The target is a volume per atom of 16.03 Å³ (within 0.03 Å³) for TaGe2 (P6_222). Calculations with PBEsol in GPAW locate the required biaxial strain in the (0001) plane. Within this study, simulations are restricted to 0, +0.75, +1.5 and +2.25 %.

The first run, at +2.25 %, gives 16.44 Å³. The value so far is too high. Since stretching a crystal usually gives it more volume, the next run uses +1.5 % and gives 16.24 Å³. Linear estimation from the last two points suggests about +0.71 %, so +0.75 % is run next, yielding 16.04 Å³. The result agrees with the target of 16.03 Å³ within the tolerance, and the search is complete.